A screen of crystals of space group P-43m by lattice thermal conductivity at 300 K

Which of 8 crystals of space group P-43m has a lattice thermal conductivity at 300 K of 37.3 W/(m K), within 0.9 W/(m K)? The lattice thermal conductivity at 300 K is calculated for one candidate at a time. The calculations use PBEsol in VASP.

For each candidate, the Debye temperature has already been calculated. The values are collected below.

| candidate | elastic Debye temperature (K) |
|---|---|
| B4AsN3 | 1227 |
| Mg3ZnO4 | 518 |
| Mg3BeSe4 | 279 |
| Mg3ZnSe4 | 244 |
| Al4SbP3 | 431 |
| Mg3ZnS4 | 344 |
| Al3InP4 | 438 |
| In4SbP3 | 256 |

For crystals of space group P-43m, earlier results link two properties. When the Debye temperature is higher, the lattice thermal conductivity at 300 K is mostly higher. The search follows this trend.

The first calculation is for Al4SbP3. It gives a lattice thermal conductivity at 300 K of 32.2 W/(m K). The result is below the target. A crystal with a higher Debye temperature is needed. Mg3ZnO4 has a Debye temperature of 518 K, and it gives 37.1 W/(m K). This is the crystal we were looking for.